## Finding a wanted band gap among crystals of space group P-4m2

The task is to find, among 16 crystals of space group P-4m2, a crystal with a band gap of 4.6 eV, within 0.2 eV. Each candidate is calculated in turn with mBJ in VASP 6.6.1. Structural relaxation was done in a separate step with PBEsol, ahead of these calculations. Here are the candidates together with their known mean atomic mass.

\begin{tabular}{lr}
\hline
candidate & mean atomic mass (u) \\
\hline
Hg2SeS & 128.1 \\
Cd4Te3Se & 113.9 \\
MgCdTe2 & 98.0 \\
MgZnTe2 & 86.2 \\
ZnCdO2 & 52.4 \\
AlBSb2 & 70.3 \\
HgZnTe2 & 130.3 \\
MgZnO2 & 30.4 \\
MgHgO2 & 64.2 \\
Li4Hf2SiGeO10 & 35.9 \\
InBN2 & 38.4 \\
Ga2AsP & 61.3 \\
Zr2HfSiO8 & 43.1 \\
AlBN2 & 16.5 \\
Ga2AsN & 57.1 \\
Mn2SeO & 51.2 \\
\hline
\end{tabular}

Earlier results give us a hint for crystals of space group P-4m2. Those whose mean atomic mass is higher mostly have a band gap that is smaller, so we pick candidates with that in mind.

The first candidate is MgCdTe2, with a band gap of 2.5 eV. That is too low, so the next candidate should have a lower mean atomic mass: ZnCdO2, with 52.4 u. It gives 1.7 eV. Against expectation, ZnCdO2 ends up further from the target. The mean atomic mass is only part of the picture, and the search continues. Since the result is below the target, we pick a crystal with a lower mean atomic mass, namely AlBN2 (16.5 u). It gives 4.5 eV. That matches the target of 4.6 eV, so this is the crystal we were looking for, found after three runs.